## Finding the biaxial strain in the (0001) plane at which GaP (R-3m) reaches a set density

The task is to find the biaxial strain in the (0001) plane at which GaP (R-3m) has a density of 4.10 g/cm³, to within 0.01 g/cm³. I use MACE-MPA-0 in MACE for the runs. In this workflow I am limited to the settings -1.5, -0.75, 0, +0.75 and +1.5 %.

At -1.5 %, the first calculation yields 4.14 g/cm³. The value so far is too high. Since stretching a crystal usually lowers its density, I moved to 0 %, which gave 4.05 g/cm³. The straight line through the last two results crosses the target at about -0.83 %. At the nearest setting, -0.75 %, I get 4.10 g/cm³. This meets the target: -0.75 % gives 4.10 g/cm³. I needed three runs.